Out of 12 crystals that contain sodium, the aim was to find one with a formation energy of -0.449 eV/atom, allowing 0.100 eV/atom. Candidates were calculated one after another with LDA in SIESTA. Each candidate's mean nearest-neighbour distance had been calculated earlier. The values were as follows.

\begin{tabular}{lrr}
\hline
candidate & structure & mean nearest-neighbour distance (Å) \\
\hline
NaLiTe & P4/nmm & 2.86 \\
NaCaP & P-62m & 2.85 \\
Ba2NaBrO6 & Fm-3m & 2.06 \\
NaYO2 & P6\_3/mmc & 2.14 \\
NaGe2 & CdI2 type & 2.67 \\
Na3LiO2 & Pn-3m & 2.28 \\
NaNbO3 & P4/mbm & 2.07 \\
BaNaNb2O6 & P4/mmm & 2.16 \\
NaAu2N & P4/mmm & 2.14 \\
Na6BiSb & P-6m2 & 3.06 \\
Na7LiS4 & P-43m & 2.72 \\
Na2Nb3TeS6 & P-62m & 2.51 \\
\hline
\end{tabular}

For crystals that contain sodium, earlier results indicated that a larger mean nearest-neighbour distance mostly went with a higher formation energy. We used this to choose among the candidates.

The first candidate was NaCaP, whose formation energy came out as -0.894 eV/atom. Since the value was below the target, the search moved to a larger mean nearest-neighbour distance with Na6BiSb, at 3.06 Å, which gave -0.458 eV/atom. With the value inside the tolerance around the target of -0.449 eV/atom, this crystal was the answer, found after two runs.